To find the strain along [001] under uniaxial stress giving ZnCo2S4 (spinel) a volume per atom of 15.481 Å³ (tolerance 0.009 Å³), a series of PET-MAD-S 1.6+D3(BJ) calculations was carried out in UPET 0.3.1. Runs can be carried out at 0, +1, +2 and +3 %, and nowhere in between.

The search begins at +3 %, which gives 15.594 Å³. At this stage the result is too high. It is known that stretching a crystal usually gives it more volume, so the search moved to +1 %, which gave 15.475 Å³.

As this is within the tolerance around the target, the search ends. By interpolation, a value of exactly 15.481 Å³ corresponds to about +1.10 %.